## Adjusting share of B replaced by Ga to reach a set lattice parameter c for CsBSe3 (P2_1/c)

At which share of B replaced by Ga does the lattice parameter c of CsBSe3 (P2_1/c) come to 6.5141 Å, within 0.0300 Å? This is determined by calculations with PBE in SIESTA 5.4.2. The search is confined to 0, 25, 50, 75 and 100 %, since runs are possible at these settings only.

Starting at 50 %, the result is 6.7404 Å. Since the value is too high and one run does not show the trend, the next run is at 0 %. Result: 6.3422 Å. A straight line through the two latest points meets the target near 22 %, so 25 % is chosen. Result: 6.4964 Å. The search ends here, since the result is close enough to the target. Total: three runs.